## Finding the thickness of a film with (10-10) faces that gives Ti2O (CdI2 type) a set mean nearest-neighbour distance

At which thickness of a film with (10-10) faces does Ti2O (CdI2 type) reach a mean nearest-neighbour distance of 2.06 Å, within 0.01 Å? PBE calculations in Quantum ESPRESSO 7.5 answer this. Runs are possible only at 5.2, 7.7, 10.3 and 12.9 Å.

At 10.3 Å: 2.08 Å. Too high, but which way to go is not yet known. At 5.2 Å: 2.03 Å.

The results at 5.2 Å and 10.3 Å bracket the target, so 7.7 Å is tried next: 2.06 Å. This lies within the tolerance. Done after three runs.